## Determination of the biaxial strain in the (0001) plane that gives B2SbP (R3m) a specified elastic constant C11

The task is to determine the biaxial strain in the (0001) plane at which the elastic constant C11 of B2SbP (R3m) reaches 260.5 GPa, within 3.0 GPa. This is addressed by calculations with PBEsol in Quantum ESPRESSO 7.5. Calculations are available only at the following settings: 0, +1, +2 and +3 %.

The search begins at 0 %, which gives 280.7 GPa. With the first run at the limit of the range giving too high a value, the remaining settings all lie on one side of it. Of these, +2 % is taken next. The result is 244.6 GPa. A straight line through the last two runs reaches the target at about +1.1 %. The nearest available setting is +1 %, which gives 262.4 GPa. The result is close enough to the target, and the search stops after three runs.

All runs discussed in the preceding text are summarized in the table below, in order of execution.

| strain (%) | C11 (GPa) |
|---|---|
| 0 | 280.7 |
| 2 | 244.6 |
| 1 | 262.4 |